I looked for one of 10 crystals of space group Pnnm with a volume per atom of 15.860 Å³ within 0.300 Å³, calculating the candidates one by one with RPBE in VASP.

We already have the mean atomic mass for all of them, as listed here.

```
candidate  mean atomic mass (u)
CoCuSn2                    90.0
RuAs2                      83.6
CuPdSn2                   101.8
RuP2                       54.3
RuSb2                     114.9
PtAs2                     115.0
CoAs2                      69.6
NiCuSn2                    89.9
CuAuSn2                   124.5
CuAgSn2                   102.2
```

Earlier results for crystals of space group Pnnm show that those with a higher mean atomic mass mostly have a larger volume per atom, and I used that to guide the choice.

I started with CuAuSn2, which came out at 22.279 Å³. With the result too high, I turned to CoAs2, which has a lower mean atomic mass (69.6 u), and obtained 16.009 Å³. So this is the crystal in question, and the search ended after two runs.